The question is which of 10 crystals of space group P-4m2 that contain arsenic has a lattice parameter a of 4.2279 Å, within 0.0200 Å. I calculated candidates one at a time using PBE+D3 in CP2K.

This table gives the mean atomic mass of each candidate, known before the search.

```
candidate,mean atomic mass (u)
GaIn3Sb2As2,101
Ga2AsP,61
Ga2SbAs,84
In2SbAs,107
Al2SbAs,63
Mg2CdAs2,62
GaInAs2,84
In2AsP,84
AlGaIn2As4,78
GaAlAs2,62
```

For crystals of space group P-4m2 that contain arsenic, earlier results point to a pattern: a higher mean atomic mass usually comes with a larger lattice parameter a. That is what I went by here.

The first candidate is GaIn3Sb2As2, and its lattice parameter a comes out as 4.4390 Å.

Since the result is above the target, I picked Ga2SbAs, with a lower mean atomic mass of 84 u. Its result is 4.2202 Å.

That matches the target of 4.2279 Å within the tolerance, so this crystal is the one, found after two runs.